Screening crystals of space group P2/m for a target Young's modulus

I want to find which of the 8 crystals of space group P2/m reaches a Young's modulus of 202 GPa, within 4 GPa. To answer this I calculate one candidate at a time with SevenNet-l3i5 in SevenNet. The table below lists the volume per atom of each candidate from earlier calculations.

| candidate | volume per atom (Å³) |
|---|---|
| Zr3Hf2Ti3N8 | 11.20 |
| Hf2TiNbO8 | 12.13 |
| FeCo2Ni | 11.18 |
| MnFeB8 | 7.26 |
| FeCo2Pd | 12.56 |
| HfV2MoN4 | 9.97 |
| NbVW2 | 15.94 |
| FeCo2Pt | 12.62 |

Earlier results for crystals of space group P2/m show that those with a larger volume per atom mostly have a lower Young's modulus. This relation guides the choice among the candidates.

For Zr3Hf2Ti3N8, the first candidate, I get 321 GPa. That is too high, so the next candidate should have a larger volume per atom. I chose NbVW2, whose volume per atom is 15.94 Å³. It gives 139 GPa. That is too low, so the next candidate should have a smaller volume per atom. I chose FeCo2Pt, whose volume per atom is 12.62 Å³. It gives 208 GPa. After three runs, I have no candidate to propose. The results and the rule I followed point to a volume per atom between 12.62 Å³ and 15.94 Å³ for the wanted crystal, yet every untried candidate lies outside that range. Of the crystals computed, FeCo2Pt came closest, with 208 GPa.